### Dependence of the mean nearest-neighbour distance of WS2 (P6_3/mmc) on biaxial strain in the (0001) plane

We sought the biaxial strain in the (0001) plane at which the mean nearest-neighbour distance of WS2 (P6_3/mmc) reaches 2.3924 Å within 0.0020 Å, using PBE+D3(BJ) calculations in the unnamed plane-wave code. Calculations are available only at the following settings: -2.4, -1.2, 0, +1.2 and +2.4 %.

We began at 0 %, which yields 2.4074 Å. It is known that stretching a crystal usually moves its atoms apart. As the value so far was too high, the search moved to −1.2 %, where the result was 2.4001 Å. A linear estimate from the last two results places the target near −2.5 %. At the closest available setting, −2.4 %, we obtain 2.3932 Å. This agrees with the target of 2.3924 Å within the tolerance, and the search ends after three runs.